### Search over strain along [111] under uniaxial stress for a target band gap in GaN (rock salt)

This entry tracks a search over strain along [111] under uniaxial stress for GaN (rock salt). The target is a band gap of 0.447 eV within 0.002 eV, and each run uses RPBE in PySCF 2.15.1. Before these calculations, all crystal structures had been relaxed with PBE. We can run at -0.8, 0, +0.8 and +1.6 %, with nothing in between.

A first run is made at 0 % and gives 0.441 eV.

That is too low, and one run does not show which way to move, so a second run goes at +0.8 %. It gives 0.375 eV.

That step went the wrong way, so the next run is on the other side, at -0.8 %. It gives 0.446 eV.

That is within tolerance, so the search stops here.